The effective electron mass of 8 crystals of space group Cmcm is computed candidate by candidate at the PBEsol level in SIESTA until a value of 0.38 mₑ within 0.01 mₑ is obtained. The following table lists the candidates together with their band gap, taken from earlier calculations.

\begin{tabular}{lr}
\hline
candidate & band gap (eV) \\
\hline
AgAuS & 0.5 \\
CdAgPO4 & 0.9 \\
ZnSi2O5 & 3.7 \\
MgAgPO4 & 1.9 \\
NaHO & 2.9 \\
SrAgPO4 & 2.0 \\
Na2SnO3 & 1.8 \\
CaAgPO4 & 2.0 \\
\hline
\end{tabular}

In previous results for crystals of space group Cmcm, the band gap and the effective electron mass tend to rise together, so a larger band gap is taken to indicate a larger effective electron mass when candidates are selected.

For SrAgPO4, chosen as the starting candidate, the effective electron mass is found to be 0.41 mₑ. A smaller band gap is sought next because the value is too high, and MgAgPO4, with a band gap of 1.9 eV, gives 0.38 mₑ. With this value, the target of 0.38 mₑ is reached, and this crystal was taken as the answer after two runs.